### A target mean nearest-neighbour distance among crystals of space group R3m that contain carbon

The task is to find, among 10 crystals of space group R3m that contain carbon, one with a mean nearest-neighbour distance of 2.36 Å, give or take 0.01 Å. Each candidate is calculated in turn with PBE in CP2K 2026.2. Before any calculation, the mean atomic mass of every candidate is at hand:

| candidate | mean atomic mass (u) |
|---|---|
| ZrTaCN | 75 |
| NbGaGeC | 62 |
| HfNbSiC | 78 |
| GeSn2C | 81 |
| ZrTiC | 50 |
| Zr2Si3Ge3C2 | 51 |
| HfSiC2 | 58 |
| NbSi3Ge3C | 51 |
| HfMoCN | 75 |
| TiAlWC | 68 |

Past calculations on crystals of space group R3m that contain carbon point to a trend. A higher mean atomic mass mostly comes with a larger mean nearest-neighbour distance. This guides the choice of candidates.

First up is ZrTiC, with a result of 2.19 Å. The result falls short. We turn to a crystal with a higher mean atomic mass: TiAlWC, at 68 u. Its result is 2.28 Å. That is too low, so the next candidate should have a higher mean atomic mass. The choice is ZrTaCN, whose mean atomic mass is 75 u. It gives 2.23 Å. With ZrTaCN, the value went the wrong way. The mean atomic mass clearly does not tell the whole story. We continue. Since the value falls short of the target, a candidate with a higher mean atomic mass is chosen, namely GeSn2C (81 u). The calculation yields 2.36 Å. This crystal is the one the search was looking for.